Sought is a crystal among 11 crystals that contain silver whose effective electron mass lies within 0.02 mₑ of 0.27 mₑ. Calculations use PBEsol in SIESTA 5.4.2, one candidate after another. From earlier calculations, the candidates have the band gaps shown in the table.

| candidate | structure | band gap (eV) |
|---|---|---|
| NaAgRe2O8 | I-4 | 2.346 |
| Na5Ag3Se4 | P-43m | 0.552 |
| KLi4Ag3S4 | P-43m | 1.047 |
| In2Ag2TeS3 | C2 | 0.309 |
| CuAgCl2 | P-4m2 | 0.562 |
| LuAgO2 | R-3m | 2.044 |
| K2AgSbBr6 | Fm-3m | 0.648 |
| LiAgB2Te4 | I-4 | 1.520 |
| AgHF2 | R-3m | 1.546 |
| Na2Li2AgBr2Cl3 | Imm2 | 2.987 |
| LiTa2AgO6 | R32 | 1.944 |

Since earlier results for crystals that contain silver mostly pair a larger band gap with a larger effective electron mass, this trend directs the search. Starting with LiAgB2Te4, the result is 0.61 mₑ. Since the value is too high, the search moves to a smaller band gap. The choice is K2AgSbBr6 (0.648 eV), which gives 0.26 mₑ. Here the crystal meets the target of 0.27 mₑ, and no further candidates need checking.